The aim was a volume per atom of 15.970 Å³ for InN (wurtzite), within 0.020 Å³, by varying the strain along [0001] under uniaxial stress. Calculations used PET-OMat-S in UPET. Only -1.5, 0, +1.5 and +3 % are available as settings for the runs.

Starting at 0 %, we obtain 16.086 Å³. The current result is too high. Because stretching a crystal usually gives it more volume, the search moved to -1.5 %, which gave 15.973 Å³. This meets the target within the tolerance. The search required two runs.